This section asks which strain along [010] under uniaxial stress gives HfTi3O8 (Cmmm) a transverse strain of -0.148 %, within 0.020 %. Each run is a PBE calculation in CP2K 2026.2. The choice is restricted to the settings -1.5, -0.75, +0.75 and +1.5 %, since runs are possible at these values only.

We start at -0.75 %, which gives 0.080 %.

It is well established that a crystal that is stretched in one direction usually shrinks across it. With the current value too high, the sensible next choice is +1.5 %, and it yields -0.144 %.

Since this lies within the tolerance, no further runs are needed.